### Screening crystals that contain nitrogen for a chosen density

Target: a density of 4.75 g/cm³ (tolerance 0.20 g/cm³) among 13 crystals that contain nitrogen. I run LDA in CP2K 2026.2 on one candidate after another. I already have the mean atomic mass for each of them:

| candidate | structure | mean atomic mass (u) |
|---|---|---|
| Ti4ZnPbN2 | P-6m2 | 61.51 |
| AlIn2PN2 | Cm | 52.60 |
| YScAlN3 | Imm2 | 33.81 |
| ZrAlMoN3 | I4mm | 42.70 |
| BSbN2 | P-62m | 40.15 |
| KYMgN2 | P-4m2 | 36.06 |
| YSc3InN5 | R3m | 40.86 |
| GaAlN2 | Pca2_1 | 31.18 |
| Y2ScAl2N5 | C2/m | 34.68 |
| Mg2SiSnN4 | Ama2 | 31.43 |
| Ga4P3N | P-43m | 48.23 |
| InN | WC type | 64.41 |
| Si3N4 | P6_3/m | 20.04 |

For crystals that contain nitrogen, earlier results suggest that the density is mostly higher where the mean atomic mass is higher. I pick candidates on that basis.

First candidate: InN. Its density comes out as 8.31 g/cm³.

Above target, so I go to KYMgN2, with a lower mean atomic mass of 36.06 u, and get 2.91 g/cm³.

Linear estimate: a mean atomic mass of about 45.72 u. Among the remaining crystals Ga4P3N comes closest at 48.23 u. It gives 4.63 g/cm³.

This is the crystal sought. Search finished after three runs.